**Substitution energy of point defects in crystals that contain magnesium: search for a set value**

Target: a substitution energy of −0.6 eV within 0.1 eV. Candidates: 14 point defects in crystals that contain magnesium. Calculations: PET-MAD-S 1.6, UPET, one at a time. Earlier calculations give the following values of change in volume per atom for the candidates.

\begin{tabular}{lrrr}
\hline
candidate & crystal structure & defect & change in volume (\%) \\
\hline
Mg2BeCd2Te5 & R3m & S-doped, cell of 30 atoms & -2.6 \\
CaMgHf2P4 & P4/mmm & In-doped, cell of 64 atoms & 0.4 \\
MgCuSi & P-62m & Ge-doped, cell of 27 atoms & 0.7 \\
La2Mg17 & R-3m & Ba-doped, cell of 38 atoms & 2.3 \\
Mg2CdAsP & P3m1 & Al-doped, cell of 30 atoms & -0.8 \\
MgCdHgS3 & P3m1 & Ga-doped, cell of 24 atoms & -2.2 \\
Li2Mg3As2S & P4/mmm & I-doped, cell of 32 atoms & 3.2 \\
CaMg7Si4 & P-43m & Bi-doped, cell of 24 atoms & 2.7 \\
Mg2Hg2SeS3 & Fmm2 & Sb-doped, cell of 32 atoms & 2.2 \\
Mg2Zn3CdO6 & Cm & La-doped, cell of 36 atoms & 3.6 \\
Mg3Sb2 & P-3m1 & Ag-doped, cell of 30 atoms & -0.7 \\
Ca2Mg3In & R-3m & Sn-doped, cell of 24 atoms & -1.3 \\
Mg2MoN2Cl & P-6m2 & W-doped, cell of 24 atoms & 0.4 \\
MgZnO2 & Cm & Cd-doped, cell of 24 atoms & 2.7 \\
\hline
\end{tabular}

For point defects in crystals that contain magnesium, earlier results indicate that change in volume per atom and substitution energy mostly rise together: a larger change in volume per atom usually means a higher substitution energy. The next candidate is picked on this basis. For Cd-doped MgZnO2, the first candidate, the substitution energy is 3.6 eV. Too high, so a crystal with a smaller change in volume per atom is next: S-doped Mg2BeCd2Te5, with change in volume per atom −2.6 %. It gives −0.9 eV. Linear estimate from the last two results: change in volume per atom about −2.2 %. Closest remaining candidate: Ga-doped MgCdHgS3, at −2.2 %. Result: −1.0 eV. The result for Ga-doped MgCdHgS3 moved away from the target, against the rule of thumb. So change in volume per atom is not all that counts. The search continues. Since the last result is too low, the next candidate has a larger change in volume per atom: Sn-doped Ca2Mg3In, at −1.3 %, giving −1.0 eV. The result falls short of the target. Next: Ag-doped Mg3Sb2, whose change in volume per atom is larger (−0.7 %). Result: 1.0 eV. Estimate (straight line, last two results): change in volume per atom of −1.2 %. Remaining candidate closest to it: Al-doped Mg2CdAsP, −0.8 %. Result: −0.6 eV. The target is −0.6 eV, and this crystal meets it. Total: six runs.